## Strain along [0001] under uniaxial stress as a control on the band gap of Sn3SeS5 (P3m1)

At which strain along [0001] under uniaxial stress does the band gap of Sn3SeS5 (P3m1) reach 0.79 eV, within 0.01 eV? We answer this with PBE+D3(BJ) calculations in VASP 6.6.1. Only the settings -3, -1.5, 0, +1.5 and +3 % are available for runs.

At -1.5 %, the first calculation yields 0.82 eV. The result exceeds the target. A second run at -3 % is needed to see the trend, and it yields 0.86 eV. A straight line through the last two runs reaches the target at about -0.4 %. The nearest available setting is 0 %, which gives 0.79 eV. The value is close enough to the target, so the search ends after three runs.